Searching crystals of space group Pm for a target formation energy

Target: a formation energy of -1.2072 eV/atom, within 0.0500 eV/atom. Candidates: 15 crystals of space group Pm. I calculate them one by one with PBEsol, in VASP. Earlier calculations give the mean nearest-neighbour distance of each candidate:

| candidate | mean nearest-neighbour distance (Å) |
|---|---|
| In2Ni3Ag3 | 2.6594 |
| Ge2BiSb3Se8 | 2.6273 |
| Al6AsN5 | 1.9339 |
| AlIn3As4 | 2.5551 |
| Mg4TeSeS2 | 2.5017 |
| Mg2ZnCdTeSO2 | 2.1472 |
| Ni3PdPt4Si8 | 2.3499 |
| Pt2Sn2Te2Se3S3 | 2.5098 |
| ZnBe3SO3 | 1.7220 |
| Zr4AsP7 | 2.5945 |
| CuAg5Sb2 | 2.8479 |
| ZrSiC2 | 1.9946 |
| VMnSb2Br2 | 2.5133 |
| Sc2Al3Ga3N8 | 1.9325 |
| Al5CoCuPt2Ir | 2.5365 |

Previous results for crystals of space group Pm link mean nearest-neighbour distance and formation energy. Those with a larger mean nearest-neighbour distance mostly have a higher formation energy, and I choose on that basis.

Starting with Mg2ZnCdTeSO2: -1.2638 eV/atom. That is below the target. Next is Mg4TeSeS2, with a larger mean nearest-neighbour distance of 2.5017 Å. Result: -1.1853 eV/atom. That matches -1.2072 eV/atom, so the search ends here.